## Searching crystals that contain germanium for a chosen Debye temperature

Among 13 crystals that contain germanium, one with a Debye temperature of 497.8 K within 20.0 K is the goal. We compute the Debye temperature candidate by candidate with MACE-MPA-0 in MACE. Earlier calculations give the mean nearest-neighbour distance of each candidate, as the table below lists.

| candidate | structure | mean nearest-neighbour distance (Å) |
|---|---|---|
| NiPd5Ge3 | Amm2 | 2.478 |
| CsGeBr3 | cubic perovskite | 3.049 |
| Si12GeSnC10 | Amm2 | 1.957 |
| ZrSi2GeO8 | P-1 | 1.822 |
| ZrHfTiGeO8 | P2 | 1.945 |
| GeB12C2 | Cm | 1.660 |
| Hf2SiGeO8 | C2/m | 1.875 |
| NiPd3Ge4 | Cc | 2.476 |
| BaSr2Ge3O9 | P4/mmm | 2.096 |
| Si6Ge2SnC3 | Cm | 2.046 |
| ZrHfGe2O8 | P-4m2 | 1.951 |
| Ge3Sn4Pb3 | Imm2 | 2.747 |
| Mg2Zn2Ge3SnO12 | R3 | 1.950 |

Earlier results for crystals that contain germanium show that those with a larger mean nearest-neighbour distance mostly have a lower Debye temperature, and this guides the choice of the next candidate. For the first candidate, CsGeBr3, the calculation gives 181.7 K. That is too low, so the next candidate has a smaller mean nearest-neighbour distance: NiPd5Ge3, at 2.478 Å. It gives 271.0 K. To raise the result, the next candidate is BaSr2Ge3O9, whose mean nearest-neighbour distance of 2.096 Å is smaller. It gives 609.7 K. Too high, so we pick a crystal with a larger mean nearest-neighbour distance. The choice is NiPd3Ge4, at 2.476 Å, which gives 284.6 K. No untried candidate has a mean nearest-neighbour distance between 2.096 Å and 2.476 Å, the range in which the results so far and the guiding rule place the wanted crystal. The search therefore ends here, after four runs. It comes closest to the target of 497.8 K with BaSr2Ge3O9, at 609.7 K.